Calculations with PBEsol in VASP were used to find the biaxial strain in the (11-20) plane at which Mg4Zn3O7 (R3m) has a mean nearest-neighbour distance of 2.0832 Å, within 0.0050 Å. No runs can be made at settings other than -4.5, -3, -1.5 and 0 %.

First, a run at -3 % was made, giving 2.0508 Å.

So far the value is too low. The next setting, -1.5 %, was picked on the side indicated by the fact that stretching a crystal usually moves its atoms apart, and it gave 2.0816 Å.

The target of 2.0832 Å is met within the tolerance, so no further runs were needed.